We searched for the biaxial strain in the (001) plane at which the density of VMnAl2B2 (Amm2) equals 4.772 g/cm³ to within 0.008 g/cm³. All runs used PBEsol as implemented in Quantum ESPRESSO. Runs can be performed at -1, 0, +1 and +2 %, and at no other setting.

A first calculation at 0 % yielded 4.881 g/cm³. So far the result is too high. It is known that stretching a crystal usually lowers its density. The search therefore moves to +1 %. There the value is 4.828 g/cm³. A straight line through the last two runs reaches the target at about +2.1 %. The nearest available setting is +2 %, which gave 4.773 g/cm³. With 4.773 g/cm³ at +2 %, the target was reached.